Which of these 16 films that contain barium comes to a density of states near the Fermi level of 0.781 states/eV per atom, within 0.030 states/eV per atom? Each is calculated in turn with PBEsol using VASP 6.6.1. The table lists the mean nearest-neighbour distance of every candidate, taken from earlier calculations.

| candidate | crystal structure | film | mean nearest-neighbour distance (Å) |
|---|---|---|---|
| BaRu2BiAs(101) | – | 8 Å, Bi at the surface | 2.62 |
| BaMg2(10-10) | – | 11 Å, Mg at the surface | 3.30 |
| BaSrCd2(110) | – | 11 Å, Ba at the surface | 3.39 |
| BaSi(001) | Cmcm | 10.2 Å | 2.86 |
| BaRh2As2(101) | I4/mmm | 11.5 Å | 2.57 |
| BaPtSb(11-20) | P-6m2 | 9.1 Å | 2.83 |
| BaLa2Si3(100) | – | 7 Å, La at the surface | 2.80 |
| BaPdAs(11-20) | P-6m2 | 10.8 Å | 2.73 |
| BaIr2B2(101) | I4/mmm | 3.7 Å | 2.26 |
| Ba2Si3Ge(010) | Imm2 | 7.1 Å | 2.67 |
| BaLu2Zr(11-20) | P-6m2 | 6.9 Å | 3.20 |
| Ba4Mg7Cd(10-10) | – | 11 Å, Cd at the surface | 3.26 |
| BaGaAg2(11-20) | R-3m | 9.1 Å | 2.83 |
| BaCu2BiAs(101) | – | 8 Å, Bi at the surface | 2.62 |
| BaNiS2(100) | P4/nmm | 4.3 Å | 2.38 |
| Ba2CuO3(100) | Immm | 7.6 Å | 2.12 |

The choice of candidate follows a pattern seen earlier for films that contain barium. Where the mean nearest-neighbour distance is larger, the density of states near the Fermi level is mostly higher as well.

Starting with BaRh2As2(101), we obtain a density of states near the Fermi level of 0.518 states/eV per atom. The last value is too low. A larger mean nearest-neighbour distance points to BaSi(001), at 2.86 Å, which gives 0.764 states/eV per atom. With a value this close to the target of 0.781 states/eV per atom, this crystal is the answer, found after two runs.